We determine the pressure for which the mean nearest-neighbour distance of Na2HgGeO4 (Pmm2) comes to 2.129 Å, within 0.001 Å, by a sequence of calculations with PBE in SIESTA 5.4.2. At settings other than 0, 1.5, 3 and 4.5 GPa, no runs could be done.

Starting at 0 GPa, one obtains 2.148 Å. It is known that pressure usually brings the atoms closer together. With the current value too high, the search therefore moves to 1.5 GPa, where the result is 2.138 Å.

A linear estimate from the last two results places the target near 2.8 GPa. The run is made at 3 GPa, the closest available setting, and yields 2.129 Å. This lies within the tolerance, and the search ends after three runs.